Search for Sc4Te2Se (R-3m): at what biaxial strain in the (0001) plane is the volume per atom equal to 22.71 Å³, within 0.04 Å³? Each run is a PBEsol calculation in VASP. Runs are available only at -3, -2, -1 and 0 %.

The first run is at 0 %. It gives 23.51 Å³. The value so far is too high. Since stretching a crystal usually gives it more volume, the next setting is −1 %. It gives 23.26 Å³. A straight line through the last two runs reaches the target at about −3.2 %. The nearest setting available is −3 %. It gives 22.73 Å³. This meets the target of 22.71 Å³. No further runs.